At which pressure does the mean nearest-neighbour distance of In2O3 (Ia-3) come to 2.154 Å, within 0.002 Å? Calculations with MACE-MPA-0 in MACE are used to answer this. Calculations are available only at the following settings: 0, 3, 6, 9 and 12 GPa.

The first run, at 0 GPa, gives 2.169 Å. It is known that pressure usually brings the atoms closer together. With the current value too high, the next run therefore uses 6 GPa and returns 2.142 Å. Drawing a straight line through the last two results gives about 3.3 GPa for the target. The run is made at 3 GPa, the nearest available setting, and yields 2.155 Å. This value is acceptable, being within the tolerance, and the search concludes with three runs in all.